Finding a target formation energy among crystals that contain chlorine

Question for this entry: which of the 14 crystals that contain chlorine reaches a formation energy of −1.6838 eV/atom (within 0.0700 eV/atom)? Each candidate gets its own PBE calculation in GPAW.

Here is the volume per atom of each candidate, as known from earlier work:

| candidate | structure | volume per atom (Å³) |
|---|---|---|
| BaICl | half-Heusler | 41.84 |
| V2Cl | C222 | 15.15 |
| CsRbClF | P4mm | 35.63 |
| CuCl | zinc blende | 20.13 |
| Cs2BrCl | C2/m | 47.17 |
| CuAgCl2 | P3m1 | 23.33 |
| LaCeCl6 | P-6 | 26.90 |
| Na2Li4CdCl8 | I4/mmm | 21.03 |
| KNa2SbCl6 | P4/m | 31.97 |
| Na6MnCl8 | Fm-3m | 24.06 |
| Li2SbH2Cl | Pm | 19.07 |
| KLaBr3Cl | R3m | 35.04 |
| K2SnCl6 | P4/mnc | 29.86 |
| CsRbSnBrCl5 | Imm2 | 33.73 |

For crystals that contain chlorine, earlier results suggest that when the volume per atom is larger, the formation energy is mostly lower. That guides my next pick. I started with LaCeCl6 and got −2.3670 eV/atom. That falls short, so I went to a smaller volume per atom with Li2SbH2Cl (19.07 Å³): −0.5510 eV/atom. The last two results point, along a straight line, to a volume per atom near 23.95 Å³. I ran Na6MnCl8, whose volume per atom is 24.06 Å³, and got −1.7104 eV/atom. Close enough to −1.6838 eV/atom. This is the one.